This section determines, by PBE calculations in GPAW 26.7.0, the thickness of a film with (10-10) faces for which the mean nearest-neighbour distance of Sn2PbS3 (P-3m1) is 2.698 Å, within 0.001 Å. Runs are restricted to the settings 3.6, 7.2, 10.8 and 14.5 Å.

At 3.6 Å, the first run yields 2.570 Å. The value from the first run was too low, and that run already used an extreme setting. So the search can only go one way. 7.2 Å comes next and gives 2.672 Å. The change was in the right direction but insufficient. Continuing to 14.5 Å gives 2.700 Å. The target lies between the results at 7.2 Å and 14.5 Å, so the next run is made at 10.8 Å, between them. It gives 2.698 Å. As this is within the tolerance of the target value, no further runs were made. The search required four runs.